### Effect of share of Au replaced by Ni on the density of AuSn (NiAs type)

At which share of Au replaced by Ni does the density of AuSn (NiAs type) reach 8.6 g/cm³, within 0.1 g/cm³? Calculations with r2SCAN in the unnamed code answer this question. Only the following settings are available for the runs: 0, 16.7, 50, 83.3 and 100 %.

The first run, at 50 %, gives 10.5 g/cm³.

The result exceeds the target. To find which way to move, a second run is made at 100 %, with 8.7 g/cm³. The target of 8.6 g/cm³ is met within the tolerance, and no further runs are needed.